Shear strain between [100] and [001] needed for a chosen mean nearest-neighbour distance in LaCd4 (I4/mmm)

We look for the shear strain between [100] and [001] at which LaCd4 (I4/mmm) has a mean nearest-neighbour distance of 2.874 Å, within 0.001 Å. The runs use PBEsol in GPAW. The available settings are 0, +1.8, +3.6 and +5.4 %. No other settings can be run.

We start at +1.8 %. The result is 2.888 Å.

That is too high. We need a second point to see the trend and choose +5.4 %. The result is 2.874 Å. The value is close enough. The search ends after two runs.